Using VASP 6.6.1 and PBE+D3(BJ), a series of runs was performed on NbWS4 (P-6m2) to locate the biaxial strain in the (0001) plane at which its volume per atom equals 18.17 Å³ within 0.03 Å³. Results can be obtained at -1, -0.5, 0, +0.5 and +1 %, but not at intermediate or further settings.

At +1 %, the initial calculation yields 18.32 Å³.

The result up to this point is too high. Given that stretching a crystal usually gives it more volume, the setting +0.5 % is taken next, and it gives 18.16 Å³. As this lies within the tolerance around the target value, 18.17 Å³, the search stops here after two runs.